Which of 14 crystals of three elements has a band gap of 4.833 eV within 0.200 eV? To answer this, candidates were calculated one after another using SCAN as implemented in VASP. The crystal structures had previously been relaxed with PBE. The following table gives the known mean atomic mass for every candidate.

```
candidate        mean atomic mass (u)
SnSiO4 (Pmmm)                   35.13
CsSnI3 (P4/mbm)                126.46
ZrTiSi4 (Amm2)                  41.91
Zr2GeO6 (P-3m1)                 39.01
AlNiCu (I4mm)                   49.74
SrTiO3 (P3m1)                   36.70
HfSiGe2 (P-4m2)                 87.96
Cd2PbP2 (P-4m2)                 98.79
CuRhO2 (R-3m)                   49.61
NbGaBi (Cc)                    123.87
ZrSiO4 (Pmc2_1)                 30.55
LaLuO3 (C2/m)                   72.38
AlIn3P4 (Amm2)                  61.92
TaSiGe (I4mm)                   93.89
```

Among crystals of three elements, a higher mean atomic mass has in earlier results mostly gone with a smaller band gap. The selection of candidates was guided accordingly.

Starting with CuRhO2, the calculated band gap is 1.086 eV. The value lies below the target. The next candidate, ZrSiO4, has a lower mean atomic mass of 30.55 u and yields 4.941 eV. This crystal meets the requirement, and no further candidates were examined.